**On the biaxial strain in the (001) plane required for a given mean nearest-neighbour distance of SrRuO3 (I4/mcm)**

At what biaxial strain in the (001) plane does the mean nearest-neighbour distance of SrRuO3 (I4/mcm) reach 2.0855 Å, to within 0.0003 Å? This question is addressed here by calculations with PBEsol in the unnamed plane-wave code. The set of settings at which calculations were possible is limited to -1, -0.5, 0, +0.5 and +1 %.

The search begins at 0 %, where the value obtained is 2.0837 Å.

At this stage the result is too low. It is known that stretching a crystal usually moves its atoms apart, and the search therefore moves to +0.5 %. This setting gives 2.0854 Å. The result is therefore within the tolerance, and the search concludes.